Dependence of the mean nearest-neighbour distance of Nb3SnSe2S6 (single layer) on biaxial strain in its plane

Calculations with PBEsol in VASP are used to identify the biaxial strain in its plane that brings the mean nearest-neighbour distance of Nb3SnSe2S6 (single layer) to 2.4994 Å, within 0.0020 Å. Only the settings 0, +1.5, +3 and +6 % are accessible to calculation.

A first calculation is carried out at 0 % and returns 2.4928 Å. It is known that stretching a crystal usually moves its atoms apart. As the value at this stage is too low, the search proceeds to +3 %, which gives 2.5075 Å. Drawing a straight line through the two most recent runs gives an estimate of about +1.3 %. Of the available settings, +1.5 % lies nearest, and the run there gives 2.4996 Å. This agrees with the target within the tolerance, so no further calculation is required.

The table that follows lists each run in the order in which it was made.

| strain (%) | mean nearest-neighbour distance (Å) |
|---|---|
| 0 | 2.4928 |
| 3 | 2.5075 |
| 1.5 | 2.4996 |